At what share of Ru replaced by Cd does the lattice parameter a of RuO2 (rutile) come to 4.5797 Å, within 0.0060 Å? To answer this, we ran calculations with GFN1-xTB in tblite at a sequence of settings. The calculations could only be carried out at 0, 6.25, 12.5 and 25 %, so the answer has to be read from these settings.

Our starting point was 0 %, where the calculation gave 4.4892 Å. After the first run, made at an extreme of the range, came out too low, the direction of the search was fixed, and the following run at 6.25 % produced 4.5288 Å. A straight line through the last two runs reaches the target at about 14.3 %. The nearest available setting is 12.5 %, and the run there gave 4.5770 Å. That is close enough to the target of 4.5797 Å, and no further runs were needed.